### The band gap of crystals that contain lead: looking for a match

Using HSEsol in VASP, we calculate the band gap of 13 crystals that contain lead, one at a time, until we find one at 3.5 eV within 0.2 eV. The structures used here come from an earlier relaxation with PBEsol.

The mean atomic mass of the candidates is already available and is listed here.

```
candidate     structure  mean atomic mass (u)
Sc2SnPbO6           R-3                 51.18
Pb5Te4Se           R-3m                162.54
HgPb3Te3Se         Amm2                160.50
Pb5Te3S2         I4/mmm                148.29
SrCe2PbO6            R3                 67.11
PbF2           fluorite                 81.73
CaPbTe2          P4/mmm                125.62
Pb4Se3S          P4/mmm                137.22
CdSnPb3S5          I4mm                101.30
CsNaPb2Br6       P4/mmm                104.97
PbSe        zinc blende                143.09
PbSeO3           P2_1/m                 66.83
SrTi2PbO6         Fm-3m                 48.65
```

Among crystals that contain lead, a higher mean atomic mass usually goes with a smaller band gap, according to earlier results. This helps us decide which candidate to try next.

We begin with Pb4Se3S, which gives 0.6 eV. The result is below the target. We therefore move to a lower mean atomic mass and try SrCe2PbO6 (67.11 u), which gives 3.6 eV. That makes this crystal the one we wanted, and the search is done.